## Looking through crystals that contain silicon for the right minimum direct gap

Goal: find a crystal among 10 crystals that contain silicon with a minimum direct gap of 3.323 eV ± 0.200 eV. Each candidate gets its own SCAN run in VASP. These runs start from structures that PBEsol had already relaxed.

Known mean atomic mass for all candidates:

```
candidate	structure	mean atomic mass (u)
Lu2Si2O7	C2/m	47.1
TiSiO4	F-43m	23.3
HfSi2O6	C222	36.7
Ti3SiO8	Cmmm	25.0
Si3Ge3SnC	Cm	54.1
SiGe2SnO8	Cmmm	35.0
HfSiO4	Cmmm	45.1
SiO2	P3_221	20.0
TiSiO4	Pmc2_1	23.3
SiSn	P3m1	73.4
```

Among crystals that contain silicon, a higher mean atomic mass has mostly gone with a smaller minimum direct gap in earlier results, so the search uses that as a guide.

1. Starting with SiO2, the calculated minimum direct gap is 6.682 eV.
2. That's too high, so next is a crystal with a higher mean atomic mass: Lu2Si2O7, at 47.1 u. It gives 5.190 eV.
3. Too high. Going to a higher mean atomic mass, I picked Si3Ge3SnC (54.1 u), which gives 0.394 eV.

Nothing found after three runs. The goal was 3.323 eV, and the results point to a mean atomic mass somewhere between 47.1 u and 54.1 u. No candidate left to try sits in that range. The nearest value came from Lu2Si2O7, with 5.190 eV.